Which of 11 crystals of space group C2 has a band gap of 4.021 eV, to within 0.200 eV, is determined by calculating one candidate after another with LAK in VASP. All calculations were performed on structures previously relaxed with PBE.

The following table gives the known mean atomic mass of each candidate.

```
candidate,mean atomic mass (u)
TiGe2O6,32.1
NaLiTaNbO6,40.0
AlGa2P3O12,25.1
Mg2Ge2As3P,56.2
SiGeSn2O8,38.8
LaB3O6,26.7
LaYTa2O8,59.8
HfTi2O6,41.1
Ti3Pb3S2O2,86.1
SiO2,20.0
Ga4In4Sb3As3P2,86.9
```

In earlier results for crystals of space group C2, the mean atomic mass and the band gap mostly change in opposite directions. This relation, limited to crystals of space group C2, served as a guide in the search.

A first calculation is performed for Ti3Pb3S2O2 and yields a band gap of 0.000 eV. A crystal with a lower mean atomic mass is required because the result lies below the target. NaLiTaNbO6, with a mean atomic mass of 40.0 u, is calculated next and gives 4.383 eV. From a linear estimate, a mean atomic mass of about 43.8 u is expected to give the target. The calculation is therefore performed for HfTi2O6 (41.1 u), the closest remaining candidate, giving 4.346 eV. This result is too high, so a crystal with a higher mean atomic mass is taken next: Mg2Ge2As3P, with a mean atomic mass of 56.2 u. It gives 1.585 eV. A mean atomic mass between 41.1 u and 56.2 u is indicated by the search rule together with the results obtained so far. Since no untried candidate has a mean atomic mass within these bounds, no further calculations were carried out. The closest result, 4.346 eV, was obtained for HfTi2O6.